**Locating the pressure at which Fe2Si (P-3m1) attains a prescribed shortest interatomic distance**

We ask what pressure brings the shortest interatomic distance of Fe2Si (P-3m1) to 2.368 Å, allowing a deviation of 0.001 Å. The answer is sought through calculations with PBE in the unnamed plane-wave code. Only the settings -2, -1, 0, 0.9, 2.1, 4.5, 9, 15, 22.5 and 30 GPa are open to calculation, which means that the value in question has to be located within this fixed set.

Starting at 30 GPa, one obtains 2.297 Å. It is known that pressure usually brings the atoms closer together. With the current value too low, this fixes the side on which the search must continue, and the run with 9 GPa returned 2.343 Å.

A linear estimate from the last two results places the target at about -2.41 GPa, so the next run is made at -2 GPa, the closest setting available, and gives 2.373 Å. The last two runs, joined by a straight line, suggest that the target is reached at about -0.17 GPa. We therefore take 0 GPa, the nearest setting, and obtain 2.367 Å. That meets the target. The setting sought is 0 GPa, with a result of 2.367 Å, found in four runs.